Search for PtS2 (single layer): at what biaxial strain in its plane is the ionisation energy equal to 6.362 eV, within 0.005 eV? Each run is a PBE calculation in GPAW. Runs are available only at 0, +1.2, +2.4 and +4.8 %.

Run 1 at +2.4 % gives 6.318 eV. Too low. A second run at 0 % shows which way to go. It gives 6.362 eV. This meets the target of 6.362 eV. No further runs.